The question is at which biaxial strain in the (0001) plane the mean nearest-neighbour distance of Co2Pd (CdI2 type) reaches 2.482 Å, within 0.002 Å. Calculations with MACE-MPA-0 in MACE answer it. The available settings are limited to -3, -2, -1 and 0 %.

We begin with a run at 0 %. This gives 2.497 Å. The last value was too high. It is known that stretching a crystal usually moves its atoms apart. We therefore try -1 %. With this setting the result is 2.488 Å. A straight line through the last two runs reaches the target at about -1.7 %. The nearest available setting is -2 %. It gives 2.478 Å. No available setting meets the target. The results for -2 % and -1 % lie on either side of 2.482 Å. Both miss the tolerance. The closest is -2 %, which gives 2.478 Å. Straight-line interpolation puts the target at about -1.6 %.